We now ask which of 9 crystals of space group I-42d that contain tellurium has a minimum optical phonon frequency of 45 cm⁻¹, within 1 cm⁻¹, calculating the minimum optical phonon frequency for one candidate at a time with PET-MAD-S 1.6 in UPET.

Earlier calculations provide the mean nearest-neighbour distance for each of the candidates, and we collect these values in the table that follows.

```
candidate  mean nearest-neighbour distance (Å)
YCuTe2                                   2.704
TlCuTe2                                  2.659
Cu2TeS                                   2.313
AgInTe2                                  2.802
InCuTe2                                  2.644
ScCuTe2                                  2.655
NaAlTe2                                  2.745
AlAgTe2                                  2.674
Ga2GeTe                                  2.509
```

Among crystals of space group I-42d that contain tellurium, a larger mean nearest-neighbour distance has mostly gone together with a lower minimum optical phonon frequency in earlier results. We use this trend to decide which candidate to try next. We start with NaAlTe2, whose minimum optical phonon frequency comes out as 39 cm⁻¹. As the last result is too low, we pick AlAgTe2, whose mean nearest-neighbour distance of 2.674 Å is smaller, and find 36 cm⁻¹. Contrary to the rule of thumb, AlAgTe2 took us further from the target, which shows that the mean nearest-neighbour distance does not decide everything. The search goes on. Since the value is too low, the search turns to a smaller mean nearest-neighbour distance, choosing InCuTe2 (2.644 Å). It gives 53 cm⁻¹. The straight line through the two most recent results reaches the target at a mean nearest-neighbour distance of about 2.658 Å. Choosing the nearest remaining crystal, TlCuTe2 with 2.659 Å, we find 44 cm⁻¹. With this result inside the tolerance, we have found the crystal we were looking for.